**Worked example: tuning the electron affinity of ZnAlPS (R3m) through the thickness of a film with (11-20) faces**

Problem: at which thickness of a film with (11-20) faces does the electron affinity of ZnAlPS (R3m) reach 3.74 eV, within 0.01 eV? We answer this with HSE06 calculations in the unnamed plane-wave code. Calculations are available only at the following settings: 5.7, 9.6, 13.4 and 17.2 Å.

We begin at 17.2 Å and obtain 3.65 eV. Since the opening run sat at an end of the available settings and fell short of the target, the search can move in one direction only. The next candidate is 13.4 Å, which yields 3.74 eV. Since this result is within the tolerance of the target, no further run is needed.